Adjustment of the band gap of ZrO2 (P4_2/nmc) by share of Zr replaced by Sn

At which share of Zr replaced by Sn does the band gap of ZrO2 (P4_2/nmc) come to 6.24 eV, to within 0.09 eV? Calculations with PBE0 in VASP 6.6.1 are used to answer this. The calculations start from structures that had already been relaxed at the r2SCAN level. Calculations are available only at the following settings: 0, 25, 50, 75 and 100 %.

The initial setting is 50 %, and the corresponding result is 5.74 eV.

The value is too low, and one run alone does not indicate how the setting should change. A second calculation at 0 % yields 6.49 eV.

Linear estimation from the two latest results suggests a setting of about 17 %. The nearest one available, 25 %, returns 6.27 eV.

The target is thus met at 25 %, with a value of 6.27 eV. The search took three runs.